Which of 10 crystals of the WC type has a degree of spin polarisation near the Fermi level of 18 %, within a tolerance of 3 %? To answer this, the degree of spin polarisation near the Fermi level of individual candidates is calculated in turn with PBEsol in FLEUR MaX-R8.1. Prior to these calculations, the crystal structures were relaxed with PBE. The table below gives the mean atomic mass of the candidates, known before the search begins.

\begin{tabular}{lr}
\hline
candidate & mean atomic mass (u) \\
\hline
AgRu & 104.5 \\
NiPd & 82.6 \\
CoCu & 61.2 \\
NiAu & 127.8 \\
CoAg & 83.4 \\
NiPt & 126.9 \\
FeCo & 57.4 \\
ErLu & 171.1 \\
AlCo & 43.0 \\
ErY & 128.1 \\
\hline
\end{tabular}

As earlier results for crystals of the WC type show, those with a higher mean atomic mass mostly have a higher degree of spin polarisation near the Fermi level as well, and this relationship informs the order in which candidates are examined. The search begins with ErLu, for which the calculation gives 82 %. Since the result exceeds the target, the next candidate is chosen with a lower mean atomic mass. This is NiPd, with a mean atomic mass of 82.6 u, and its calculation yields 82 %. The result is above the target, which points to a crystal with a lower mean atomic mass. For AlCo, with a mean atomic mass of 43.0 u, the value obtained is 17 %. For AlCo, the result of 17 % meets the target of 18 %, so the search concludes after three runs.